**Looking through crystals of three elements for a target elastic constant C12**

Which of 15 crystals of three elements has an elastic constant C12 of 166.78 GPa, within 5.00 GPa? We calculate the elastic constant C12 with PBE in VASP 6.6.1, one candidate at a time. We start from the volume per atom of each candidate, which earlier calculations have already provided:

| candidate | volume per atom (Å³) |
|---|---|
| AgHgO (P4/mmm) | 18.84 |
| MgCuSb (half-Heusler) | 20.36 |
| HfWC (P3m1) | 14.15 |
| TaMoC2 (P4/mmm) | 10.84 |
| LiMgBi (half-Heusler) | 23.50 |
| InAlN2 (P4/mmm) | 11.03 |
| CaPbF4 (R-3m) | 15.97 |
| GeSiO3 (cubic perovskite) | 9.41 |
| Hg2SnF6 (P-31m) | 17.69 |
| LiGa2Pt (Heusler) | 14.75 |
| ZnAl2Se4 (spinel) | 21.84 |
| ScZn2Au (Heusler) | 16.62 |
| Al4PN3 (P-43m) | 12.84 |
| PrMgCd2 (Heusler) | 25.16 |
| TiVC2 (P4/mmm) | 9.55 |

In earlier results for crystals of three elements, the volume per atom and the elastic constant C12 mostly move in opposite directions, so a larger volume per atom points to a lower elastic constant C12. This guides the choice.

We begin with LiMgBi. Its elastic constant C12 comes out as 28.05 GPa.

The value falls short of the target, so we go to a smaller volume per atom. For Al4PN3 (volume per atom 12.84 Å³), the result is 113.49 GPa.

Too low. The next choice is GeSiO3, with a smaller volume per atom of 9.41 Å³, and it yields 172.37 GPa.

Drawing a straight line through the previous two points, the target should be near a volume per atom of 9.74 Å³. The nearest remaining candidate is TiVC2, at 9.55 Å³, which gives 165.13 GPa.

That is close enough to 166.78 GPa, and the search among the crystals is complete.